Which of 9 crystals of space group Pmm2 has a minimum direct gap of 1.19 eV, within 0.10 eV? We calculate the minimum direct gap with WC in GPAW 26.7.0, one candidate at a time.

Here are the values of volume per atom for the candidates, known from earlier calculations.

| candidate | volume per atom (Å³) |
|---|---|
| Li2HfPbSe4 | 22.919 |
| Ba2LaTaO6 | 17.812 |
| BeCd2HgSe4 | 25.052 |
| GaInAsP | 24.107 |
| Mg3AsP | 22.767 |
| NaZn2TlF6 | 13.339 |
| BeCd2HgS4 | 21.764 |
| BeCd2HgTe4 | 30.694 |
| AlInAsP | 23.977 |

When choosing among crystals of space group Pmm2, it helps that a larger volume per atom has mostly gone with a smaller minimum direct gap in earlier results for such crystals. We let this guide the search. The first candidate is BeCd2HgSe4, and its minimum direct gap comes out at 0.40 eV. That is too low, so next we take a crystal with a smaller volume per atom: Mg3AsP, whose volume per atom is 22.767 Å³. It gives 1.18 eV. The search ends with Mg3AsP, whose result of 1.18 eV meets the target of 1.19 eV after two runs.